Question: which of 10 films that contain germanium reaches an ionisation energy of 8.364 eV, within 0.100 eV? I compute candidates one by one using PBEsol in GPAW 26.7.0. The table below lists the mean nearest-neighbour distance of every candidate, taken from earlier calculations.

```
candidate	crystal structure	film	mean nearest-neighbour distance (Å)
Ag2GeS3(010)	Cmc2_1	3.5 Å	2.2465
ZrGeTe4(110)	Cmc2_1	7.7 Å	2.7110
SiGe3F(010)	–	13 Å, H-capped, F at the surface	2.1460
GeSn2Te2S(11-20)	P3m1	8.4 Å	2.7020
LiGaGe(11-20)	P6_3mc	4.2 Å	2.5350
Mg2Ge(111)	antifluorite	18.4 Å	2.7347
CdGeN2(11-20)	P3m1	6.6 Å	1.9082
GeSe(11-20)	R3m	15.7 Å	2.5929
GeO2(100)	rutile	13.3 Å	1.8718
MgGeO3(001)	C2/c	7.6 Å	1.8023
```

I rely on a trend from earlier results for films that contain germanium: those whose mean nearest-neighbour distance is larger mostly have an ionisation energy that is lower.

The search begins with SiGe3F(010), with an ionisation energy of 7.060 eV.

Since the value falls short, I move to a smaller mean nearest-neighbour distance and choose GeO2(100) (1.8718 Å). The result is 8.347 eV.

This crystal fits the requirement. Search complete.